Selecting from lead-doped crystals by substitution energy

The task is to find, among 15 lead-doped crystals, a crystal whose substitution energy is 2.052 eV, within 0.200 eV. Each candidate is calculated in turn with LDA as implemented in VASP 6.6.1. The distance to the site's neighbours of each candidate is known from earlier calculations and is listed in the following table.

| candidate | crystal structure | defect | mean distance to neighbours (Å) |
|---|---|---|---|
| RbLiO | P6_3/mmc | Pb-doped, cell of 24 atoms | 2.31 |
| GaIn2N3 | P3m1 | Pb-doped, cell of 36 atoms | 2.28 |
| Zr4CdSnC2 | P-6m2 | Pb-doped, cell of 32 atoms | 3.20 |
| GaAl3As4 | R3m | Pb-doped, cell of 32 atoms | 2.70 |
| SrSi2 | P4_132 | Pb-doped, cell of 24 atoms | 2.68 |
| La2Sb | I4/mmm | Pb-doped, cell of 30 atoms | 3.34 |
| Al2In2Sb3As | R3m | Pb-doped, cell of 32 atoms | 2.87 |
| Ta3Nb2 | C2/m | Pb-doped, cell of 25 atoms | 2.93 |
| ScAlInN3 | P3m1 | Pb-doped, cell of 24 atoms | 2.36 |
| YScN2 | P3m1 | Pb-doped, cell of 36 atoms | 2.44 |
| SiGe | P-3m1 | Pb-doped, cell of 32 atoms | 2.57 |
| Al4AsP3 | Amm2 | Pb-doped, cell of 32 atoms | 2.66 |
| Ag3Bi | Cu3Au type | Pb-doped, cell of 32 atoms | 2.98 |
| HfSiS | P4/nmm | Pb-doped, −1% biaxial strain in the (001) plane, cell of 24 atoms | 2.83 |
| Ca3Rh4Sn13 | Pm-3n | Pb-doped, cell of 40 atoms | 3.33 |

For lead-doped crystals, earlier results indicate that the substitution energy is mostly lower when the distance to the site's neighbours is larger. The search makes use of this. The search begins with Pb-doped La2Sb. Its substitution energy is 1.291 eV. The result lies below the target. Moving to a smaller distance to the site's neighbours, we calculate Pb-doped Zr4CdSnC2 (distance to the site's neighbours 3.20 Å) and find 0.458 eV. The calculation for Pb-doped Zr4CdSnC2 does not follow the rule of thumb, since the result moves away from the target. Other factors besides the distance to the site's neighbours matter, so we continue. Since the result is too low, the next candidate should have a smaller distance to the site's neighbours. We choose Pb-doped Al2In2Sb3As, with 2.87 Å, and obtain 1.040 eV. The last two results define a straight line that reaches the target at a distance to the site's neighbours of about 2.30 Å. The nearest candidate still available is Pb-doped RbLiO, with 2.31 Å, and its result is 3.361 eV. From the last two results, a linear estimate suggests a distance to the site's neighbours of about 2.63 Å. We therefore calculate Pb-doped Al4AsP3, whose distance to the site's neighbours of 2.66 Å is the closest left, and obtain 2.341 eV. A linear estimate from the last two results places the target near a distance to the site's neighbours of 2.76 Å. The closest remaining candidate is Pb-doped GaAl3As4 (2.70 Å), which yields 2.093 eV. The search thus ends with this crystal, which meets the target within the tolerance.